For SnSiO4 (R-3m), the pressure is sought at which the minimum direct gap comes to 5.03 eV, with a tolerance of 0.03 eV. Each run is an HSE06@PBE calculation in GPAW. Before these calculations, all structures were relaxed with r2SCAN. Calculations are available only at 0, 2, 4 and 8 GPa.

A first calculation at 0 GPa yields 4.73 eV. A value that is too low at the extreme setting of the range leaves only one direction open. The search continued with 4 GPa and obtained 5.05 eV. This satisfies the tolerance around the target 5.03 eV, and the search concludes after two runs. An interpolation between the calculated points puts exactly 5.03 eV at about 3.75 GPa.